For FeNi (P4/mmm), the biaxial strain in the (001) plane that gives a density of 8.85 g/cm³ within 0.01 g/cm³ is determined with PBEsol, using GPAW. The available settings are limited to -1, 0, +1 and +2 %.

A value of 8.76 g/cm³ results from the initial run at 0 %.

Because stretching a crystal usually lowers its density, and the value so far is too low, the search was moved to −1 %. A value of 8.85 g/cm³ was found.

The tolerance is met, and the search is concluded after two runs.